We search for the pressure at which the volume per atom of TiIr (CsCl type) reaches 14.21 Å³ within 0.03 Å³, using PBEsol calculations in GPAW. The available settings are limited to 0, 4, 8 and 12 GPa.

At 0 GPa, the first calculation yields 14.68 Å³. So far the result is too high. From physics, pressure lowers the volume per atom. This points to 4 GPa, and the run gives 14.44 Å³. From a straight line through the two most recent runs, the target lies at roughly 7.8 GPa. At 8 GPa, the closest available setting, we find 14.22 Å³. This lies within the tolerance of the target, and the search ends here.